Selecting among crystals that contain zirconium by Young's modulus

Which of 10 crystals that contain zirconium has a Young's modulus of 40.4 GPa, within 8.0 GPa? We answer this by calculating the Young's modulus of one candidate after another with SevenNet-0 in SevenNet 0.13.0. The mean nearest-neighbour distance of each candidate is known from earlier calculations and is listed below.

```
candidate    structure  mean nearest-neighbour distance (Å)
Ba2ZrHfSO5        Imma                               2.2987
ZrZn3       Cu3Au type                               2.8770
Zr4HfS10          I4/m                               2.7019
Zr2TiNbSi4          Pm                               2.5520
ZrHf3Al12         Amm2                               2.8240
ZrHfN2              C2                               2.2611
MgZr3            Pm-3n                               2.9146
Zr3HfMn8          P3m1                               2.5784
ZrMoN2            Pmm2                               2.2279
Zr3Nb3Hg2          R-3                               2.7298
```

The choice of candidates follows a trend from earlier results for crystals that contain zirconium: a larger mean nearest-neighbour distance mostly comes with a lower Young's modulus. Zr4HfS10 is calculated first and gives a Young's modulus of 76.9 GPa. This is above the target, so a crystal with a larger mean nearest-neighbour distance is next: ZrHf3Al12, with 2.8240 Å. It gives 79.0 GPa. The value for ZrHf3Al12 lies further from the target than expected from the mean nearest-neighbour distance. This shows that the mean nearest-neighbour distance is not all that counts. The search proceeds. To lower the result, we select MgZr3, with a larger mean nearest-neighbour distance of 2.9146 Å. Its value is 44.0 GPa. This crystal is therefore the one sought, found after three runs.